It is to be found which of 8 crystals of space group Cm reaches a band gap of 0.91 eV to within 0.05 eV. For this, r2SCAN+D3(BJ) calculations in GPAW are run on one candidate at a time. Relaxation of the crystal structures was carried out earlier with r2SCAN.

The mean atomic mass of each candidate is already known and is listed below.

| candidate | mean atomic mass (u) |
|---|---|
| Al6AsP5 | 33 |
| Si2GePb5 | 146 |
| B3AsP2 | 28 |
| Cd2TeSe | 108 |
| AlGa2In2SbAs4 | 82 |
| HgCdTe2 | 142 |
| AlGa4As3P2 | 59 |
| In6AsP5 | 77 |

For crystals of space group Cm, it is known from earlier results that a higher mean atomic mass mostly goes with a smaller band gap. Candidates are chosen with this in mind.

A first calculation was made for Al6AsP5, giving 1.83 eV. Since the result was too high, Cd2TeSe was chosen next for its higher mean atomic mass of 108 u. A value of 0.92 eV was obtained. With this result, the crystal sought is identified, and the search is stopped.